Among 11 crystals of three elements, we look for a formation energy of -0.3103 eV/atom, with a tolerance of 0.0400 eV/atom. The formation energy is calculated with LDA in CP2K, one crystal after another.

The known mean atomic mass of each candidate is given in the following table.

```
candidate,structure,mean atomic mass (u)
In7SbAs6,I-4m2,98
CuSbTe2,P3m1,110
GaIn4As5,Imm2,90
Zr2SiAs,Pmn2_1,71
InBN2,P-62m,38
Zn7Se3S4,R3m,59
Cd5HgS6,P3m1,80
Sc3In2N5,C2/m,43
AlSb2P3,I-4m2,61
Mo2PN,P-6m2,59
SnPb2C,P-4m2,136
```

Earlier work on crystals of three elements shows that their formation energies mostly grow with their mean atomic masses, so the mean atomic mass of a candidate is a fair guide to its formation energy.

For AlSb2P3, the first candidate, the formation energy is 0.1404 eV/atom. This is too high, so we go to a crystal with a lower mean atomic mass: InBN2, whose mean atomic mass is 38 u. It gives -0.3314 eV/atom. So this is the crystal that matches the target of -0.3103 eV/atom, and the search ends.